### Strain along [100] under uniaxial stress and the volume per atom of Al2Cu (I4/mcm)

The question here is at which strain along [100] under uniaxial stress the volume per atom of Al2Cu (I4/mcm) comes within 0.01 Å³ of 14.03 Å³. I answered it with LDA calculations in the unnamed code. Only the settings -2.25, -1.5, -0.75 and 0 % are open to calculation here.

My first run was at -1.5 %, and the result is 13.94 Å³.

The current value is too low. From physics, stretching a crystal usually gives it more volume. The next setting is therefore -0.75 %, and there the value is 13.98 Å³.

Taking the last two runs and joining them by a straight line gives about +0.19 % for the target. Running 0 %, the closest available, gives 14.03 Å³.

I accepted this value, since it lies within the tolerance, and made no further runs.